To find the pressure that brings the mean nearest-neighbour distance of KLaHf2O6 (P4/mmm) to 2.1797 Å within 0.0010 Å, runs with PBEsol in Quantum ESPRESSO are made at several settings. Runs could be performed at 0, 1.5, 3 and 6 GPa and at no other settings.

To begin with, a run at 0 GPa gives 2.2030 Å. The value so far was too high. Since pressure usually brings the atoms closer together, the next run moved to 3 GPa, which gave 2.1907 Å.

Drawing a straight line through the last two results puts the target near 5.7 GPa, so the next run is at 6 GPa, the closest setting available. It gives 2.1793 Å. Since this is within the tolerance of the target value, the search was complete after three runs.